The aim is to find the pressure at which the lattice parameter a of BaClF (P4/nmm) reaches 4.3131 Å, within 0.0070 Å. Calculations with PBE in Quantum ESPRESSO are used to answer this. The choice is limited to 0, 1.5, 3 and 4.5 GPa, because runs were possible only at these settings.

The search begins at 0 GPa, and the result there is 4.4432 Å. Up to this point the value was too high. It is known that pressure usually shortens the lattice parameters, so the search moved to 1.5 GPa and obtained 4.3930 Å. The last two runs give a linear estimate of about 3.9 GPa. The nearest setting to this is 4.5 GPa, where the result is 4.3114 Å. This is within the tolerance, so the search ended after three runs.